We ask at which biaxial strain in the (0001) plane the minimum optical phonon frequency of Ag (hcp) reaches 72.89 cm⁻¹ within 0.20 cm⁻¹, and answer this with PET-OMat-S calculations in UPET 0.3.1. We compute this quantity only at -1.5, -0.75, 0, +0.75 and +1.5 %.

Starting at 0 %, we obtain a value of 65.89 cm⁻¹. This is too low, and a single run does not show which way to go, so we add a second run at -1.5 %, which gives 60.58 cm⁻¹. The straight line through the two most recent points crosses the target at roughly +1.98 %. Running at +1.5 %, as close as the settings allow, gives 72.78 cm⁻¹. This result lies within the tolerance, and the search ends.